Calculations with PET-MAD-S 1.6 in UPET 0.3.1 were used to find at which share of Cl replaced by Br the mean nearest-neighbour distance of MgCl2 (single layer) came to 2.6149 Å, within 0.0090 Å. No runs were possible at settings other than 0, 16.7, 66.7, 83.3 and 100 %.

The search began at 0 %, which gave 2.5081 Å.

The value from the first run, made at the edge of the available settings, was too low. This left settings on one side only. 16.7 % came next and gave 2.5248 Å.

The last step went the right way but not far enough, so the next run was at 66.7 %, further on. It gave 2.5857 Å.

The straight line through the two latest points met the target at about 91 %. At 83.3 %, the nearest available setting, the result was 2.6092 Å.

The result matched the target of 2.6149 Å within the tolerance, and no further runs were made.